At which strain along [1-100] under uniaxial stress does the transverse strain of TiCoNiSi6 (P3m1) reach -0.62 %, within 0.08 %? Calculations with SevenNet-0 in SevenNet are used to answer this question. Calculations are available only at the following settings: -2, -1, +1 and +2 %.

At -1 %, the starting point, the calculation returns 0.41 %. It is well established that a crystal that is stretched in one direction usually shrinks across it. As the current result was too high, the setting +1 % was the sensible next choice, and it returned -0.40 %. On a linear estimate from the last two runs, the target lies near +1.5 %. The nearest setting on offer is +2 %, with a result of -0.79 %. None of the available settings reproduces -0.62 % within the tolerance. The two adjacent settings +1 % and +2 % give results on either side of it. The closest is +2 %, at -0.79 %, while a straight line drawn between the two results crosses the target at approximately +1.6 %.

All runs mentioned in the preceding account appear in the table below, listed in the order in which they were performed.

```
strain (%)	transverse strain (%)
-1	0.41
1	-0.40
2	-0.79
```